# Maximum zone-centre phonon frequency without LO shift across crystals that contain zirconium: finding a crystal with a set value

The task is to find, among 8 crystals that contain zirconium, a crystal whose maximum zone-centre phonon frequency without LO shift is 820.26 cm⁻¹ within 20.00 cm⁻¹. Each candidate is computed in turn with HISS in the unnamed code. Earlier calculations give the following values of volume per atom for the candidates.

| candidate | volume per atom (Å³) |
|---|---|
| Zr3Ag (I4/mmm) | 21.601 |
| Zr2SiGeO8 (I-4m2) | 11.178 |
| Zr3In (I4/mmm) | 22.645 |
| Zr3C2N (I4/mmm) | 12.512 |
| BaSrZr2O6 (Imm2) | 14.177 |
| ZrMnIrGe (F-43m) | 14.719 |
| MgZr3 (I4/mmm) | 22.715 |
| Zr3Sn (I4/mmm) | 22.516 |

Here we rely on earlier results for crystals that contain zirconium, in which a larger volume per atom mostly goes together with a lower maximum zone-centre phonon frequency without LO shift.

A first calculation on Zr3Ag returns 192.86 cm⁻¹. To bring the value up, the next candidate has a smaller volume per atom: Zr2SiGeO8 (11.178 Å³). It returns 1007.63 cm⁻¹. By a straight line through the two latest results, the target lies near a volume per atom of 13.575 Å³. Trying BaSrZr2O6 (14.177 Å³) gives 829.01 cm⁻¹. With this crystal the search ends after three runs.